## Finding the biaxial strain in the (001) plane that gives SnO2 (Pbcn) a desired minimum direct gap

Calculations with LDA (VWN) in FLEUR are used to determine the biaxial strain in the (001) plane at which SnO2 (Pbcn) reaches a minimum direct gap of 1.084 eV, allowing a deviation of 0.020 eV. Before these calculations were carried out, the crystal structures had been relaxed with a different method, r2SCAN. Calculations are available only at 0, +0.8, +1.6 and +2.4 %, so the answer can be given only in terms of these settings.

The first setting tried is 0 %, which gives 1.290 eV. The opening run used a setting at the limit of the range, and its value turned out to be too high. This left only one side of the range open, so the search moved on to +0.8 %, where the value was 1.193 eV.

Drawing a straight line through the two most recent runs places the target at roughly +1.70 %, so the next run is made at the nearest available setting, +1.6 %, and gives 1.090 eV. No further calculation is required, as this result already lies within the tolerance.